In this example, the question is which of 11 crystals that contain silicon has a minimum direct gap of 1.7 eV, within 0.2 eV. We calculate the minimum direct gap for one candidate at a time, using PBE in CP2K 2026.2. Before these calculations, the crystal structures had been relaxed with PBEsol.

Before starting, here is the mean atomic mass of each candidate, which is already known.

| candidate | mean atomic mass (u) |
|---|---|
| NaSi2N3 (Cmc2_1) | 20 |
| SiPb6O8 (P6_3mc) | 93 |
| Si2P2O (Cmc2_1) | 27 |
| RuSi (P2_13) | 65 |
| SiGe (Ama2) | 50 |
| In2Si2O7 (C2/m) | 36 |
| SiGeO4 (Pmn2_1) | 27 |
| ZnSiO3 (R-3) | 28 |
| Ag2SiSnCO7 (P2_1/m) | 41 |
| SiO2 (Pccn) | 20 |
| Si3GeO8 (Immm) | 24 |

Here a trend helps: among crystals that contain silicon, a higher mean atomic mass mostly goes with a smaller minimum direct gap, according to earlier results. This guides which candidate to try next. First on the list is In2Si2O7, which gives a minimum direct gap of 3.0 eV. That is too high, so next is a crystal with a higher mean atomic mass: SiGe, at 50 u. It gives 0.5 eV. A straight line through the last two results puts the target at a mean atomic mass of about 43 u. Among the crystals left, Ag2SiSnCO7 comes nearest (41 u), and it gives 1.8 eV. Here we have found the crystal we wanted, after three runs.